The question addressed here is which of 13 point defects in crystals that contain scandium has a defect formation energy of 7.9 eV, within 0.4 eV. The defect formation energy is calculated with PET-MAD-S 1.6+D3(BJ) in UPET 0.3.1 for one candidate at a time. The outward shift of the neighbours of each candidate, known from earlier calculations, is listed in the following table.

```
candidate   crystal structure                                                                         defect  mean outward shift of neighbours (Å)
MgSc2S4                spinel                                                   Mg vacancy, cell of 27 atoms                                 -0.01
YSc4N5                   Immm                                      N vacancy (site 2 of 3), cell of 29 atoms                                  0.09
Sc3AlGa2N6               C2/m                                     Sc vacancy (site 2 of 2), cell of 35 atoms                                  0.11
Y9Sc2InN12               C2/m                               Sc-on-Y antisite (site 2 of 4), cell of 24 atoms                                 -0.07
YSc2GaN4                  R3m                                                    Y vacancy, cell of 31 atoms                                  0.10
Sc3Al4GaN8               R-3m                      N vacancy (next to 3 Al, 1 Ga and 2 Sc), cell of 31 atoms                                  0.00
Y2ScInN4                  R3m                                            Sc-on-In antisite, cell of 32 atoms                                 -0.04
ScAlInN3                 P3m1  Sc-on-Al antisite, −1.5% biaxial strain in the (0001) plane, cell of 24 atoms                                  0.08
NaScZn4As4               P2/m                                     Zn vacancy (7-fold site), cell of 29 atoms                                 -0.11
ScZrAgSe4                Imma                                                   Sc vacancy, cell of 27 atoms                                  0.00
ScCu3Se3                  R-3                                                   Sc vacancy, cell of 27 atoms                                 -0.02
ScGa3C3              P6_3/mmc                                     Ga vacancy (4-fold site), cell of 55 atoms                                  0.07
LuY2ScO6                   R3                               Sc-on-Y antisite (site 1 of 2), cell of 30 atoms                                 -0.12
```

Earlier results for point defects in crystals that contain scandium show that those with a larger outward shift of the neighbours mostly have a higher defect formation energy, and this trend guides the choice of candidates.

Starting with the Sc vacancy in Sc3AlGa2N6, the calculation gives a defect formation energy of 9.4 eV. Since this is too high, a crystal with a smaller outward shift of the neighbours is taken next: the Sc-on-Al antisite in ScAlInN3, with an outward shift of the neighbours of 0.08 Å, which gives -1.3 eV. A linear estimate based on the last two results suggests an outward shift of the neighbours of about 0.11 Å. Of the remaining crystals, the Y vacancy in YSc2GaN4 (0.10 Å) lies nearest to this, and its result is 8.0 eV. This is accordingly the crystal that the search set out to find.